At which biaxial strain in the (110) plane does the strain normal to the plane of ZrHfPb2O6 (P4mm) reach 1.096 %, give or take 0.100 %? Calculations with PBEsol in VASP 6.6.1 can answer that. The choice is limited to the settings that can actually be calculated, namely -1.6, -0.8, +0.8 and +1.6 %.

A first calculation at +0.8 % yields −0.518 %.

With the current value too low, we can use a simple physical fact. A crystal that is stretched in a plane usually gets thinner across it. Following this, the search moves to −1.6 % and obtains 1.050 %.

This is close enough to the target of 1.096 %, and the search stops.